This entry looks for a Debye temperature of 311 K, to within 8 K, among 11 crystals that contain zinc, calculating one candidate at a time with PET-OMat-S in UPET. Previous calculations give these volumes per atom for the candidates.

```
candidate,structure,volume per atom (Å³)
TiZnO3,R-3,10.701
ZnCdHgTe3,Imm2,34.146
La3ZnTl2,P-3m1,30.343
ZnCdHg3Te4Se,Cm,33.944
ZnHgTeSe,P3m1,30.136
Zn4Be2Se3S3,Cm,19.748
Mg2Zn5CdTe8,R3m,31.607
ZnGeAs2,I-42d,23.553
ZnCd2Hg2S5,Imm2,25.177
NaScZn4As4,P2/m,20.117
NaZnGe,P4/nmm,21.135
```

Within crystals that contain zinc, earlier results mostly pair a larger volume per atom with a lower Debye temperature. The selection follows this.

The search starts with NaZnGe, whose Debye temperature comes out at 260 K. The result lies below the target, so the search moves to a smaller volume per atom. NaScZn4As4, at 20.117 Å³, gives 312 K. Close enough to 311 K. This crystal is the one, found after two runs.